The goal is a strain normal to the plane of 0.3 % for ScAuO2 (P6_3/mmc), with a tolerance of 0.1 %. We vary the biaxial strain in the (0001) plane and calculate each case with PBEsol in Quantum ESPRESSO. The choice is restricted. Runs are possible at -1, -0.5, +0.5 and +1 %, and not at values in between.

A first calculation at +1 % gives -0.6 %. Here the result is too low. Since a crystal that is stretched in a plane usually gets thinner across it, we can tell where to look rather than guess. The next run uses -0.5 %, and it yields 0.3 %. We are now within the tolerance, and the search is complete.